Calculations with PBE in the unnamed plane-wave code are used to find at which biaxial strain in the (001) plane the density of Si2GeSnO8 (C2) comes to 3.11 g/cm³, within 0.02 g/cm³. Runs are possible only at -3, -1.5, 0, +1.5 and +3 %.

The first run, at 0 %, gives 3.19 g/cm³. So far the value is too high. We know that stretching a crystal usually lowers its density. The search therefore moves to +3 % and obtains 3.04 g/cm³. A straight line through the last two runs reaches the target at about +1.6 %. The nearest available setting is +1.5 %. It gives 3.12 g/cm³. This is within the tolerance, so the search ends.